### A crystal with a target volume per atom from a set of crystals that contain titanium

We screen 10 crystals that contain titanium for a volume per atom of 20.4 Å³, within 0.4 Å³, calculating one candidate after another with RPBE+D4 in VASP.

Each candidate's mean atomic mass is already available, as listed below.

| candidate | structure | mean atomic mass (u) |
|---|---|---|
| TiC | rock salt | 30 |
| TiTe2 | CdI2 type | 101 |
| TiAl | CsCl type | 37 |
| TiB2 | P6/mmm | 23 |
| TiO2 | C2/m | 27 |
| TiAl3 | I4/mmm | 32 |
| BaTiO3 | P4mm | 47 |
| TiCo | CsCl type | 53 |
| TiSi2 | Fddd | 35 |
| TiSe2 | CdI2 type | 69 |

Earlier results for crystals that contain titanium show that those with a higher mean atomic mass mostly have a larger volume per atom, which guides the choice.

The first candidate is TiC, with a volume per atom of 9.9 Å³. The value is below the target. A candidate with a higher mean atomic mass, TiSe2 at 69 u, gives 20.5 Å³. This is within tolerance of the target, 20.4 Å³, so this crystal is the one sought. The search took two runs.